Finding a crystal with a chosen density among crystals of space group R3m

Which of 12 crystals of space group R3m has a density of 6.486 g/cm³, within 0.100 g/cm³? We calculate the density one candidate at a time with PET-MAD-S 1.6+D3(BJ) in UPET 0.3.1. For each candidate, the mean atomic mass is already available, as shown in the following table.

| candidate | mean atomic mass (u) |
|---|---|
| Mg2Zn3S5 | 40.51 |
| KLaBr2Cl2 | 68.12 |
| AlIn4P5 | 64.11 |
| Bi4Te5Se | 155.29 |
| Ga6InAs7 | 75.54 |
| Zn2Cd3Te3S2 | 91.49 |
| TiSi4C5 | 22.03 |
| Cd5Se2S3 | 81.62 |
| Al2PN | 24.74 |
| ZnSnO3 | 46.42 |
| AlGa4As5 | 68.05 |
| InBiSe3 | 112.14 |

Since earlier results for crystals of space group R3m show a higher mean atomic mass mostly accompanying a higher density, the search among them relied on this tendency.

We begin with KLaBr2Cl2, which gives 3.511 g/cm³.

To raise the result, we choose a crystal with a higher mean atomic mass, Bi4Te5Se at 155.29 u, which gives 7.614 g/cm³.

The result is above the target, so Zn2Cd3Te3S2, with a lower mean atomic mass of 91.49 u, is calculated next and gives 5.441 g/cm³.

From the last two results, a linear estimate suggests a mean atomic mass of about 122.17 u. Among the remaining crystals, InBiSe3 (112.14 u) lies nearest and gives 6.966 g/cm³.

The guiding rule, applied to the results gathered so far, narrows the mean atomic mass of the wanted crystal to the range from 91.49 u to 112.14 u. None of the candidates left to try falls within it, so the screening stops short of its aim, the nearest value being the 6.966 g/cm³ found for InBiSe3.